Among 9 crystals that contain aluminium, I searched for one with a band gap of 3.17 eV, within 0.10 eV. The calculations used r2SCAN in VASP 6.6.1, one candidate per run. I looked up the mean nearest-neighbour distance for each candidate in earlier calculations. The table below lists them.

| candidate | mean nearest-neighbour distance (Å) |
|---|---|
| Al5CuPt2 (Pm) | 2.5592 |
| HgAl2Se4 (spinel) | 2.5834 |
| AlMo4C3 (P6_3/mmc) | 2.2114 |
| Al5GaP4N2 (Cm) | 2.0939 |
| YSc3AlN5 (Cm) | 2.1715 |
| Nb3Al7Ru2 (Fmmm) | 2.7280 |
| TiAl2Ru3 (P4/mmm) | 2.6045 |
| GaAl3N4 (Pm) | 1.8929 |
| Al4GaP5 (R3m) | 2.3663 |

Earlier results tell us something about crystals that contain aluminium. When the mean nearest-neighbour distance is larger, the band gap is mostly smaller. I relied on that.

1. The first candidate is TiAl2Ru3. Its band gap comes out as 0.00 eV.
2. That is too low. So the next candidate has a smaller mean nearest-neighbour distance: GaAl3N4, at 1.8929 Å. It gives 4.15 eV.
3. Joining the last two results with a straight line, the target falls at a mean nearest-neighbour distance of about 2.0609 Å. Of the remaining crystals, Al5GaP4N2 is closest, at 2.0939 Å. It gives 0.60 eV.

The short answer is that the search found nothing. In total it took three runs. Based on what we computed and on the search rule, the mean nearest-neighbour distance we need lies between 1.8929 Å and 2.0939 Å. I went through the candidates we had not tried yet. None of them has a mean nearest-neighbour distance in that range. The best we got was 4.15 eV, for GaAl3N4.